### Finding a target density of states near the Fermi level within crystals that contain titanium

Using PBEsol in VASP 6.6.1, we calculate the density of states near the Fermi level of 10 crystals that contain titanium one by one until a value of 0.59 states/eV per atom, within 0.02 states/eV per atom, is found.

As a starting point, the table below gives the volume per atom of each candidate, taken from earlier calculations.

```
candidate          volume per atom (Å³)
TiRe (CsCl type)                  14.64
TiAl2Co (Pmn2_1)                  13.59
TiAlIr4 (F-43m)                   15.62
TiH2 (rutile)                      7.72
TiSiN2 (P4/nmm)                    8.78
TiSnC2 (R-3m)                     11.59
HfTiN2 (R3m)                      13.08
La2TiMnO6 (Fm-3m)                 11.32
Ba2TiMoS6 (P-3m1)                 21.77
TiCu2Pt (Heusler)                 13.24
```

Among crystals that contain titanium, a larger volume per atom has mostly gone together with a higher density of states near the Fermi level in earlier results, and the choice of candidates is guided by this.

1. A first calculation for TiSnC2 yields 0.21 states/eV per atom.
2. Because this is too low, the search moves to TiAlIr4, a crystal with a larger volume per atom of 15.62 Å³. Its result is 0.82 states/eV per atom.
3. The last two results define a straight line that reaches the target at a volume per atom of about 14.10 Å³. The nearest candidate still available is TiAl2Co, with 13.59 Å³, and its result is 0.59 states/eV per atom.

This crystal is therefore the one that was sought, and the search ends after three runs.